# A crystal of required substitution energy, sought among arsenic-doped crystals

The 10 arsenic-doped crystals considered here are calculated one at a time with PBEsol in the unnamed code, until one gives a substitution energy of 8.5 eV within 0.3 eV. The following table gives, for each candidate, the change in volume per atom as found in earlier calculations.

| candidate | crystal structure | defect | change in volume (%) |
|---|---|---|---|
| IrGe4 | P3_121 | As-doped, cell of 30 atoms | −0.025 |
| MgCN2 | R-3m | As-doped, cell of 64 atoms | 3.426 |
| SiO2 | P4_2/mnm | As-doped, cell of 24 atoms | 4.609 |
| ZnGa2S4 | P-42m | As-doped, cell of 28 atoms | 1.321 |
| BaTiO3 | Amm2 | As-doped, cell of 40 atoms | 5.147 |
| YPt2Ge2 | Cmme | As-doped, cell of 30 atoms | 0.351 |
| ZnS | R3m | As-doped, cell of 30 atoms | 0.892 |
| ZrTiSi2Ge2 | C2 | As-doped, cell of 36 atoms | 0.379 |
| Co | hcp | As-doped, cell of 36 atoms | 0.516 |
| ZnHgS2 | P3m1 | As-doped, cell of 36 atoms | 0.536 |

The choice is guided by earlier results for arsenic-doped crystals, in which a larger change in volume per atom is mostly accompanied by a higher substitution energy. The search begins with As-doped Co, which gives −0.3 eV. With the result below the target, As-doped BaTiO3 follows, having a change in volume per atom of 5.147 %, which is larger. Its result is 8.3 eV. That result is within the tolerance, and this crystal is therefore the one sought.